The target is a band gap of 2.119 eV for Ga2O3 (C2/m), to within 0.009 eV. The setting varied is biaxial strain in the (100) plane, and each run uses PBEsol in Quantum ESPRESSO 7.5. Of all possible settings, only 0, +1, +2 and +3 % are covered by calculations.

The search begins at 0 %, with a result of 2.236 eV. Too high a value at the very first setting, which lies at one end of the range, leaves settings on one side only. Of these, +1 % is tried next and gives 2.178 eV. On a straight line through the previous two results the target falls at about +2.0 %. Running at +2 %, the nearest setting, gives 2.119 eV. With that, the result lies within the tolerance, and the search stops after three runs.